Calculations with PBEsol in Quantum ESPRESSO were used to find the pressure at which the density of Al (fcc) came to 3.18 g/cm³, to within 0.02 g/cm³. Runs were available for 0, 4, 8 and 16 GPa, and only for these.

A first run was made at 0 GPa. It gave 2.77 g/cm³. It is known that pressure raises the density. With the value too low, 4 GPa was chosen next and gave 2.90 g/cm³. Taking a straight line through the previous two runs, the target lay at about 12.6 GPa. 16 GPa was the nearest setting available and gave 3.19 g/cm³. With this the target of 3.18 g/cm³ was met within the tolerance, and the search stopped.

The table below lists each run described above, in chronological order.

```
pressure (GPa)  density (g/cm³)
0                          2.77
4                          2.90
16                         3.19
```